The search described below seeks the thickness of a film with (110) faces at which MgHgTe2 (I-42d) has a minimum direct gap of 2.53 eV, within 0.01 eV, with every run done with HISS in the unnamed code. Before these calculations, all structures were relaxed with HSE06. Runs are available at 6.8, 9.1, 11.4 and 13.7 Å and at no other settings, which means the setting in question can only be one of these.

The initial run is made at 13.7 Å and gives 2.32 eV. With the first run placed at an extreme setting and its result too low, the remaining choices all lay on one side of it. The search therefore continued with 11.4 Å, and the result there was 2.39 eV. Since the step was in the right direction yet too small, the next setting, 6.8 Å, lies further on. It gives 2.53 eV. The result is within the tolerance of the target, which concludes the search.